**Finding the biaxial strain in the (110) plane that gives PbTiO3 (P4mm) a chosen band gap**

This search looks for the biaxial strain in the (110) plane that gives PbTiO3 (P4mm) a band gap of 1.79 eV. The tolerance is 0.01 eV. Each run uses vdW-DF-cx in VASP 6.6.1. Relaxation of the structures was done first, with PBE. Only -3.6, -2.4, -1.2 and 0 % can be used. Other settings are not available for runs.

First run: at 0 %, the value is 1.91 eV. No setting lies past the one used first. That first value was too high. The search can therefore move in one direction only. It moves to −1.2 %, which gives 1.86 eV. The last two runs suggest, on a straight line, a setting of about −2.9 %. The nearest available one is −2.4 %. At −2.4 %, the value is 1.79 eV. This is within the tolerance. The search ends.

The table lists all runs described above. They appear in the order they were made.

| strain (%) | band gap (eV) |
|---|---|
| 0 | 1.91 |
| −1.2 | 1.86 |
| −2.4 | 1.79 |